**Dependence of the minimum direct gap of SrSe (rock salt) on pressure**

For SrSe (rock salt), the pressure was sought at which the minimum direct gap equalled 2.615 eV to within 0.010 eV. The minimum direct gap was calculated with PBE using GPAW. Only the settings 0, 2, 4 and 6 GPa were accessible to the calculations.

The search began at 0 GPa, where the result was 2.841 eV.

Because the opening run sat at an extreme of the range and its result exceeded the target, the search continued from the one side left open. Setting 2 GPa was tried next and yielded 2.764 eV.

A straight line through the last two results reached the target at about 5.9 GPa. The nearest available setting was 6 GPa, which gave 2.613 eV.

As this was within the tolerance, the search stopped at that point.